The question is which of 9 crystals of space group P2/m has a maximum zone-centre phonon frequency without LO shift of 748 cm⁻¹, within 20 cm⁻¹. I calculate the maximum zone-centre phonon frequency without LO shift for one candidate at a time with PBE in the unnamed code. From earlier calculations I already have the bulk modulus for every candidate:

```
candidate   bulk modulus (GPa)
Pb4Te2SeS                   44
ZrSi3O8                    247
Sc5InN6                    192
BaSrCd4Sb4                  36
Ge4Te2SeS                   54
ZrHf3O8                    204
Y4As3F3                     66
Sn4Te2SeS                   45
ScAlIn2N4                  186
```

Earlier results for crystals of space group P2/m show that those with a higher bulk modulus mostly have a higher maximum zone-centre phonon frequency without LO shift. I use this to guide the choice of the next candidate.

The first candidate is Y4As3F3, which gives 510 cm⁻¹. The value is below the target. I move to ScAlIn2N4, whose bulk modulus is higher (186 GPa), and obtain 616 cm⁻¹. Since the result falls short of the target, I choose ZrHf3O8, with a higher bulk modulus of 204 GPa. It yields 762 cm⁻¹. That matches the target of 748 cm⁻¹ within the tolerance, and I stop after three runs.